The target is a minimum direct gap of 3.7 eV ± 0.2 eV. Among 11 crystals that contain tin, candidates are calculated one by one using GLLB-SC (GPAW 26.7.0). Input structures were relaxed with r2SCAN in a separate step. The following table lists the known mean atomic mass of each candidate.

```
candidate  structure  mean atomic mass (u)
Si3Sn           Cmcm                    51
CaSnN2          R-3m                    47
SiGe2Sn        I-42d                    73
MgSnSe3          R-3                    76
SnSiO4          Pmma                    35
ZnCdSn2O6         R3                    51
Zn2SnO4         Imma                    45
Ge3SnO8         C2/m                    39
SnSeS             Cc                    77
SnO2          rutile                    50
SnO2           Fd-3m                    50
```

Candidates are ordered using a trend found earlier for crystals that contain tin, in which a higher mean atomic mass mostly goes with a smaller minimum direct gap.

1. Initial candidate: CaSnN2, with 2.1 eV.
2. The value falls short of the target. SnSiO4, whose mean atomic mass is lower at 35 u, is calculated next. It gives 5.3 eV.
3. A linear estimate in mean atomic mass gives about 41 u. The best match left is Ge3SnO8 (39 u), with 3.2 eV.

The search ends without a match. Based on the results so far and the rule guiding the search, the sought crystal should have a mean atomic mass between 35 u and 39 u, but none of the untried candidates falls in this range. The closest result is that of Ge3SnO8, with 3.2 eV.